## The volume per atom of crystals that contain aluminium: a search for a target value

The task is to find, among 13 crystals that contain aluminium, one whose volume per atom equals 10.8 Å³ within 0.4 Å³. Calculations with PBE in VASP 6.6.1 are done one candidate at a time.

The mean atomic mass requires no new calculation. The table shows it for every candidate.

| candidate | structure | mean atomic mass (u) |
|---|---|---|
| AlCoAgSb | Pmn2_1 | 79 |
| V2Zn9Al3 | P-3m1 | 55 |
| Al3Co3Si4 | Im-3m | 37 |
| NbAlRu2 | Heusler | 81 |
| ZnAlGaSe4 | I-4 | 68 |
| HfAl8Fe4 | I4/mmm | 48 |
| Sc2Al3Co | P6_3/mmc | 38 |
| AlInS3 | C2/m | 48 |
| PrAlO3 | R-3c | 43 |
| AlIn3N4 | P-43m | 53 |
| Al8CoNiCu4Pt2 | Fmm2 | 61 |
| Sc4Al2GaN7 | I4mm | 29 |
| MnAl9HgMo | P-6m2 | 50 |

Earlier results suggest a rule that holds for crystals that contain aluminium. Where the mean atomic mass is higher, the volume per atom is mostly larger as well. We follow this rule in choosing candidates. The starting candidate is MnAl9HgMo. The value obtained is 17.0 Å³. Too high. We move to a lower mean atomic mass and select Al3Co3Si4, with 37 u. There the value is 13.3 Å³. This is too high. The next candidate should have a lower mean atomic mass. We take Sc4Al2GaN7, with a mean atomic mass of 29 u. It gives 10.6 Å³. The search is complete after three runs. This is the crystal sought.